Which of the crystals that contain scandium has the wanted effective electron mass

There are 11 crystals that contain scandium to choose from. We want one with an effective electron mass of 2.2 mₑ, give or take 0.1 mₑ. We calculate one candidate at a time with PBEsol in SIESTA. The relaxation of the structures was done beforehand, with r2SCAN.

Below is the minimum direct gap of each candidate. These numbers are from earlier calculations.

| candidate | minimum direct gap (eV) |
|---|---|
| ScGaO3 (Pnma) | 4.264 |
| Sc3GaO6 (R3) | 4.303 |
| La2ScAlO6 (C2/m) | 3.984 |
| Y2ScInN4 (P4mm) | 0.337 |
| ScBiO3 (R3m) | 1.413 |
| LuScSi2O7 (C2/c) | 4.394 |
| Sc2InN3 (P-3m1) | 1.433 |
| Sc4In3N7 (C2/m) | 0.896 |
| Sc2GaIn2N5 (R3m) | 1.357 |
| ScInN2 (P3m1) | 1.501 |
| ScTa2AlO8 (P2) | 3.684 |

For crystals that contain scandium, earlier results show that the minimum direct gap and the effective electron mass mostly rise together. So a larger minimum direct gap points to a larger effective electron mass. I chose candidates with this in mind.

1. The first candidate is Sc2GaIn2N5. Its effective electron mass comes out as 0.3 mₑ.
2. This is too low. So we pick a crystal with a larger minimum direct gap: LuScSi2O7, with 4.394 eV. It gives 2.6 mₑ.
3. The last two results give a linear estimate of about 3.866 eV for the minimum direct gap. Among those left, La2ScAlO6 is nearest, at 3.984 eV. It gives 0.9 mₑ.
4. We draw a straight line through the last two results. It meets the target at a minimum direct gap of about 4.298 eV. The nearest remaining crystal is Sc3GaO6 (4.303 eV). Its result is 1.7 mₑ.

The closest result was LuScSi2O7's, at 2.6 mₑ. It is still outside the range where the wanted crystal should be. That range is 4.303 eV to 4.394 eV for the minimum direct gap, based on the results so far and the search rule. No untried candidate falls inside it, so the search ends here.